## Search over the biaxial strain in the (11-20) plane for a desired volume per atom of Al7GaP8 (R3m)

For Al7GaP8 (R3m), the aim is a volume per atom of 19.9 Å³ within 0.1 Å³. The biaxial strain in the (11-20) plane is varied, and each setting is calculated with PET-MAD-S 1.6+D3(BJ) in UPET 0.3.1. We were able to run the calculations at -1, 0, +1 and +2 %, and at no other settings.

The first run, at 0 %, gives 20.2 Å³. Because stretching a crystal usually gives it more volume, a result that is too high tells us which side of the range to try next. We therefore choose -1 % and obtain 19.9 Å³. This is within the tolerance of the target, so the search ends here.